**Finding a target Drude plasma energy among crystals of the WC type**

Candidates come from a set of 11 crystals of the WC type, and PBE calculations in GPAW 26.7.0 give the Drude plasma energy of each in turn until one reaches 8.7 eV, within 0.1 eV. Earlier calculations provide the following values of the volume per atom for the candidates.

```
candidate	volume per atom (Å³)
IrRu	14.082
AlCu	13.832
CuIr	13.552
LiPt	14.059
CuPt	14.080
RuRe	14.296
MoC	10.372
NiCu	11.387
CdAg	19.449
LiRh	13.544
LiIr	13.584
```

The choice follows a trend in earlier results for crystals of the WC type: where the volume per atom is larger, the Drude plasma energy is mostly higher as well. The first candidate is MoC, with a Drude plasma energy of 4.2 eV. Since the value is too low, the next choice is CdAg, with a larger volume per atom of 19.449 Å³. The calculation returns 8.7 eV. With this result, the crystal matches the target, and the search finishes.